# Target band gap among crystals that contain gallium

Calculations with PW91 in GPAW were made, one candidate at a time, to find which of 11 crystals that contain gallium had a band gap of 0.8 eV within 0.1 eV. The crystal structures had been relaxed with PBEsol beforehand.

For all candidates the mean atomic mass was known in advance:

```
candidate,mean atomic mass (u)
AlGa4Sb5 (I-4),91
Li2Ga2Te3Se (Fmm2),77
GaPO4 (I-4),27
AlGaInSb3 (Imm2),96
AlGa2As3 (Pm),65
Al2Ga3InSb6 (P31m),92
NaGaSO (P3m1),35
GaIn2Sb3 (Imm2),111
Ga5InN6 (P31m),46
ScGa2InN4 (P3m1),44
GaInBiSb (R3m),129
```

Previous results for crystals that contain gallium indicated that the band gap mostly fell as the mean atomic mass rose, those with a higher mean atomic mass having a smaller band gap. The search followed this.

First, AlGaInSb3 was calculated: 0.2 eV.

Too low, so the search moved to a lower mean atomic mass, choosing Li2Ga2Te3Se at 77 u. It gave 0.2 eV.

The value was below the target. A lower mean atomic mass was needed, and Ga5InN6, at 46 u, gave 1.5 eV.

By a straight line through the last two points, the target lay at a mean atomic mass of about 63 u. Among the remaining candidates AlGa2As3 was nearest (65 u) and gave 0.9 eV.

This was the crystal that was sought, and the search stopped after four runs.